**Searching among crystals that contain potassium for a prescribed electronic permittivity**

Which of 11 crystals that contain potassium has an electronic permittivity of 5.8, within 0.1, is examined here with PBE in VASP 6.6.1, the electronic permittivity being calculated for one candidate at a time. As a starting point, the band gap of each candidate, as determined in earlier calculations, is shown below.

\begin{tabular}{lrr}
\hline
candidate & structure & band gap (eV) \\
\hline
K3BrCl2 & P-3m1 & 4.5 \\
KSbO3 & R-3 & 2.6 \\
K2SiF6 & Fm-3m & 7.2 \\
KNaTaNbO6 & F-43m & 1.8 \\
KAlGeO4 & P6\_3 & 3.7 \\
KBr & rock salt & 4.3 \\
K2PH4N & Pm & 2.1 \\
Cs3KBr4 & Im-3m & 3.9 \\
K3NbO8 & I-42m & 2.8 \\
KTlCl2 & P-3m1 & 3.7 \\
KNaNbSbO6 & F-43m & 2.2 \\
\hline
\end{tabular}

For crystals that contain potassium, it is known from earlier results that the electronic permittivity is mostly lower where the band gap is larger. This relation served as a guide in the search.

For KBr, the first crystal calculated, the electronic permittivity comes out as 2.5. The value is too low, and KNaTaNbO6, having a smaller band gap of 1.8 eV, is therefore examined. It gives 5.8. The target of 5.8 is reached within the tolerance, and the search was completed after two runs with this crystal.